This section describes a search for the biaxial strain in the (100) plane at which the calculated volume per atom of Hg3TeS2 (C2) equals 26.431 Å³ within 0.050 Å³. All runs used PBE+D3(BJ) as implemented in ABINIT 10.8.3. Runs are available at 0, +1.2, +2.4 and +3.6 % and at no other settings.

A calculation at +3.6 % gives a value of 27.164 Å³.

The value obtained so far is too high. Since stretching a crystal usually gives it more volume, the next run was made at +2.4 %, which gives 26.789 Å³.

The last two values, joined by a straight line, point to about +1.3 %. Since +1.2 % is the closest available setting, it was used next and gives 26.425 Å³.

The search therefore ends at +1.2 %, with 26.425 Å³, after three runs.